### Biaxial strain in the (001) plane needed for a chosen minimum direct gap in CaMg2CdSe4 (Cm)

This search finds the biaxial strain in the (001) plane for which the minimum direct gap of CaMg2CdSe4 (Cm) equals 1.70 eV within 0.01 eV. Calculations: PBEsol, VASP 6.6.1. The available settings are 0, +1, +2 and +3 %. No other settings can be run.

At 0 %, the first run gives 1.94 eV. After a first run at the end of the range that came out too high, only one direction is left. +1 % gives 1.87 eV. A straight line through the last two points gives about +3.4 %. The nearest available setting is +3 %. It yields 1.71 eV. At +3 %, the value is 1.71 eV, close enough to 1.70 eV. Total: three runs.